Search over strain along [0001] under uniaxial stress for a chosen effective hole mass of TiMnO3 (R-3)

For TiMnO3 (R-3), the strain along [0001] under uniaxial stress that gives an effective hole mass of 2.30 mₑ, within 0.01 mₑ, is sought with PBEsol calculations in GPAW 26.7.0. The search is limited to runs at -1, 0, +1 and +2 %.

Run one: 0 %, with 2.28 mₑ. Too low so far. With a single run the direction is unknown, so +1 % is tried next: 2.22 mₑ.

The change moved the result away from the target. At -1 %, on the opposite side, it is 2.34 mₑ. No available setting hits 2.30 mₑ. The results for the neighbours -1 % and 0 % bracket it without either falling within tolerance. The best is 0 % at 2.28 mₑ. Linear interpolation estimates about -0.3 %.